To find the biaxial strain in the (001) plane for which the in-plane stress of Zr4GeSb7 (Pm) equals -1.2 GPa within 0.3 GPa, we run a series of PET-MAD-S 1.6 calculations in UPET 0.3.1. We can run calculations at -1.6, -0.8, +0.8 and +1.6 %, and at no other settings.

The search begins at +1.6 %, with a result of 2.5 GPa. It is well established that more stretching needs more tensile stress. With the current value too high, the sensible next choice is +0.8 %, and it yields 1.3 GPa.

From a linear estimate based on the last two runs, the target lies at about -0.87 %. Running at -0.8 %, the nearest available setting, yields -1.3 GPa. At -0.8 % the result of -1.3 GPa is close enough to -1.2 GPa, so we stop here after three runs.